## Searching crystals that contain indium for a target band gap

The question is which of 11 crystals that contain indium reaches a band gap of 1.397 eV, with a tolerance of 0.100 eV. G0W0@PBEsol calculations in VASP test one candidate at a time. The structures used here had earlier been relaxed with PBE.

The mean atomic mass of each candidate is already known:

| candidate | structure | mean atomic mass (u) |
|---|---|---|
| Ga2InN3 | Imm2 | 49.4 |
| ScGaIn2N4 | P3m1 | 50.0 |
| Al2GaInN4 | P3m1 | 36.8 |
| ScInO3 | P6_3/mmc | 41.6 |
| AlInO3 | R3c | 38.0 |
| GaInN2 | P3m1 | 53.1 |
| AlInCu2O4 | P-3m1 | 41.6 |
| AlGa2In3N6 | P31m | 49.6 |
| Li7InO4 | C2/m | 18.9 |
| Al2In2As3P | Fmm2 | 67.4 |
| AlIn2N3 | P-3m1 | 49.8 |

Within crystals that contain indium, mean atomic mass and band gap mostly move in opposite directions in earlier results, with a higher mean atomic mass giving a smaller band gap. This guides which candidate comes next. The first calculation, for GaInN2, gives 0.738 eV. That is too low, so a crystal with a lower mean atomic mass comes next: ScInO3, with 41.6 u. It gives 3.357 eV. A linear estimate puts the target near a mean atomic mass of 50.2 u, so ScGaIn2N4, the nearest remaining at 50.0 u, comes next. The result is 1.394 eV. This crystal meets the target within the tolerance, which ends the search.